Target: density of 7.42 g/cm³ for NbW3S8 (P-6m2), within 0.01 g/cm³. Setting to vary: pressure. Calculations with GFN1-xTB in tblite. Settings are limited to 0, 0.5, 1 and 1.5 GPa. Other values cannot be run.

Initial setting 0 GPa. Got 7.36 g/cm³. 1 GPa is next, because pressure raises the density and the value so far is too low. It gives 7.49 g/cm³.

A line through the last two points hits the target near 0.46 GPa. Closest option is 0.5 GPa. Got 7.43 g/cm³. Close enough to 7.42 g/cm³. Search done after three runs.

Full list of runs, in sequence:

```
pressure (GPa)	density (g/cm³)
0	7.36
1	7.49
0.5	7.43
```